At which pressure does the maximum zone-centre phonon frequency without LO shift of SiGe2Sn (Pmm2) come to 390.61 cm⁻¹, within 2.00 cm⁻¹? I settle this with PET-MAD-S 1.6 calculations in UPET. My calculations are restricted to the settings 0, 1, 2, 3 and 4 GPa, so I cannot evaluate any value in between.

I begin with a run at 2 GPa and obtain 374.16 cm⁻¹.

With the value below the target and only one run done, I probe at 0 GPa. The result is 358.45 cm⁻¹.

From a straight line through the last two results, I expect the target near 4.1 GPa. At 4 GPa, the nearest setting I can use, the result is 389.43 cm⁻¹.

The result lies within the tolerance. I end the search after three runs.